We want the pressure that brings the band gap of SrSnO3 (Imma) to 2.448 eV, to within 0.030 eV. Calculations with PBEsol in VASP 6.6.1 are used to find it. Only the settings 0, 2.5, 5, 7.5 and 10 GPa can be used for runs.

At 7.5 GPa, the first calculation gives 2.296 eV. That falls short of the target. To learn which way to move, we run a second calculation at 10 GPa and obtain 2.434 eV. The value of 2.434 eV at 10 GPa lies within the tolerance, so we stop here. It took two runs to reach 2.448 eV.